A minimum direct gap of 1.08 eV, within 0.07 eV, is the target. The 13 candidates are crystals of space group P3m1, and each is calculated individually with rev-vdW-DF2 in Quantum ESPRESSO.

The candidates are listed below together with their formation energy. Each value is taken from earlier calculations.

```
candidate	formation energy (eV/atom)
AlInTeSe	-0.4365
LaGe2SbTe5	-0.4678
Mo4Te2Se3S3	-0.6507
PtSnS4	-0.4888
Ca3SnI8	-1.6951
Ga3In5S8	-0.6242
Ca3SnBr8	-1.9935
Hf5Se7S3	-1.4620
Ge3Te2Se	-0.1523
Hf2PtSe4S2	-1.1155
Al2TeSe	-0.5338
ZrPbS4	-0.9030
GeBi2Sb2S7	-0.3936
```

Within crystals of space group P3m1, earlier results show a trend. Those whose formation energy is higher mostly have a minimum direct gap that is smaller. This trend guides which candidate is taken next.

The search starts with LaGe2SbTe5, which gives 0.66 eV.

Being below the target, this calls for a candidate with a lower formation energy. ZrPbS4, at −0.9030 eV/atom, gives 0.59 eV.

The result for ZrPbS4 moved away from the target, against the rule of thumb. The formation energy is therefore not all that counts. Since the result is too low, Hf5Se7S3 is chosen next for its lower formation energy of −1.4620 eV/atom. It yields 1.14 eV.

The target was 1.08 eV, and this result lies within the tolerance. This crystal is therefore the one that was sought.